For CdSe (zinc blende), we search for the isotropic strain that yields a shortest interatomic distance of 2.642 Å within 0.005 Å, running LDA calculations in the unnamed code. We restrict the runs to -3, -2.5, -2, -1.5, -0.5, 0, +0.5, +1, +1.5, +2, +2.5 and +3 %, and no intermediate settings are computed.

At 0 %, the first calculation yields 2.601 Å. The value so far is too low. Since stretching the lattice lengthens the bonds, the search moves to +1 %, which gives 2.627 Å. The two most recent runs define a straight line that meets the target at about +1.58 %. The run at +1.5 %, the nearest available setting, gives 2.640 Å. This is within the tolerance of the target value, so the search ends.